Among 11 crystals of space group P4/mmm, I searched for one with a formation energy of -0.83 eV/atom, to within 0.08 eV/atom, calculating candidates one by one with PBEsol in VASP 6.6.1. For reference, here is the mean nearest-neighbour distance of every candidate from earlier calculations.

| candidate | mean nearest-neighbour distance (Å) |
|---|---|
| Mn2ZnAl | 2.59 |
| Al2CoPt | 2.52 |
| MgZr2P3Cl | 2.59 |
| KLaHf2Se6 | 2.76 |
| TaRhW2 | 2.68 |
| Hg3PbTe3Se | 2.97 |
| NaHf2AlO6 | 2.15 |
| HfTaC2 | 2.25 |
| ZrVGe2 | 2.60 |
| AlNi6Cu | 2.47 |
| TiAl2Bi3O9 | 2.04 |

Earlier results for crystals of space group P4/mmm show that those with a larger mean nearest-neighbour distance mostly have a higher formation energy. I use this to guide the choice.

My first calculation is for NaHf2AlO6. The result is -2.50 eV/atom. To bring the value up I go to a larger mean nearest-neighbour distance: TaRhW2 at 2.68 Å gives 0.03 eV/atom. Going by a straight line through the last two results, the target lies near a mean nearest-neighbour distance of 2.50 Å. The closest remaining candidate is Al2CoPt, at 2.52 Å, which gives -0.78 eV/atom. This is the crystal I was looking for.